A search through crystals that contain rubidium for a wanted value of effective electron mass

Among 8 crystals that contain rubidium, one with an effective electron mass of 0.259 mₑ, within 0.010 mₑ, is to be found. Candidates are calculated one by one with PBE+D3(BJ) in VASP. The atomic positions and cell shapes come from an earlier relaxation with PBEsol.

From earlier calculations we already know the minimum direct gap of every candidate. These values are collected in the following table.

| candidate | structure | minimum direct gap (eV) |
|---|---|---|
| CsRbPb2Cl6 | P4/mmm | 1.95 |
| RbGeI2Br | Cm | 0.76 |
| CsRbPb2F6 | P4/mmm | 2.79 |
| RbSeCF3 | P2_1/c | 3.74 |
| RbLiF2 | C2/c | 6.54 |
| CsRbPb2Br6 | P4/mmm | 1.51 |
| CsRbPb2I6 | P4/mmm | 1.23 |
| Rb2S3 | Cmc2_1 | 1.45 |

Among crystals that contain rubidium, a larger minimum direct gap mostly goes with a larger effective electron mass, according to earlier results. This helps us choose the next candidate. A calculation for Rb2S3 comes first and yields 0.607 mₑ. Since the value is too high, we look for a smaller minimum direct gap. RbGeI2Br, at 0.76 eV, gives 0.256 mₑ. This crystal meets the requirement, and we stop here after two runs.